The target is a band gap of 1.6 eV, with a tolerance of 0.1 eV, among 14 crystals of space group Cm. Each candidate is calculated separately with PBE in GPAW. These runs start from structures that had already been relaxed with PBEsol.

Every candidate has a known mean atomic mass, shown in the following table.

```
candidate,mean atomic mass (u)
Al3GaInAs5,64
HfSi3Ge2N8,37
YAl2GaN4,34
RbKCu2Br3Cl3,60
Al2Ga3InP6,47
Si4Ge2Sn3C5,48
ReMoAs2P2,82
Al3Ga3Sb5P,77
Zr2SiC3,41
Cd6Te2Se3S,100
Sc2Ge2Te3Se2,86
Fe3CoPt3,116
Al3Ga3InN7,36
ScAl2InO6,31
```

Among crystals of space group Cm, a higher mean atomic mass has mostly gone with a smaller band gap in earlier results, so the next candidate is chosen accordingly.

The first candidate is Al3Ga3InN7, with a band gap of 1.9 eV. Too high. The next candidate is Zr2SiC3, whose mean atomic mass is higher at 41 u, and it gives 0.0 eV. Since the value falls short, a candidate with a lower mean atomic mass comes next. That is HfSi3Ge2N8 (37 u), which gives 1.6 eV. That result is within the tolerance of the target, so this is the crystal the search was after.